Here's a search for the strain along [0001] under uniaxial stress at which WMoTe4 (P-6m2) has a band gap of 0.66 eV (tolerance 0.01 eV). All runs are r2SCAN, done in GPAW 26.7.0. For the geometries, I used structures that had already been relaxed with PBE+D3(BJ), a different method. The calculations can only be done at -3.6, -2.4, -1.2 and 0 %. Any answer has to come from that set.

First run: 0 %, giving 0.74 eV. Since the first run used an extreme setting and its value was too high, the search can only move one way from there. The next run, with -2.4 %, gave 0.58 eV.

A straight-line fit to the last two runs points to about -1.2 %. The nearest setting is -1.2 %, with a result of 0.66 eV. That sits within the tolerance of the target, so no further runs are needed. Total: three runs.